### The isotropic strain at which ZnO (wurtzite) attains a given band gap

Which isotropic strain brings the band gap of ZnO (wurtzite) to 0.70 eV, within 0.01 eV, was established by successive PBEsol calculations with the unnamed plane-wave code. Calculations are available only at -3, -2.4, -1.8, -1.2, -0.6 and 0 %, so the search is confined to these settings.

A first run at -3 % produces 0.83 eV. With the first run placed at one end of the range of settings and its result too high, the remaining candidates all lay on one side, and the following run, at -1.2 %, gave 0.75 eV. A linear estimate based on the two most recent runs places the target near -0.07 %, so the next calculation is made at 0 %, the closest available setting. It yields 0.70 eV. That result falls within the tolerance, which brought the search to an end.